We run DFTB+ 25.1 with SCC-DFTB on Si (diamond) and change the biaxial strain in the (110) plane until the strain normal to the plane lands on 0.9 %, within 0.1 %. Here the calculations cover -1.6, -0.8, +0.8 and +1.6 % and no other settings.

Running first at +1.6 %, we get -0.8 %. Right now we are too low. Here the physics helps: a crystal that is stretched in a plane usually gets thinner across it. That points us to -0.8 %, which gives 0.5 %.

Fitting a straight line to the last two results, we land at roughly -1.54 %. The closest setting is -1.6 %, and there we get 0.9 %. We are within the tolerance now, so we can stop. In total it takes three runs.

Let's put every run in one table, in the order we made them.

```
strain (%),normal strain (%)
1.6,-0.8
-0.8,0.5
-1.6,0.9
```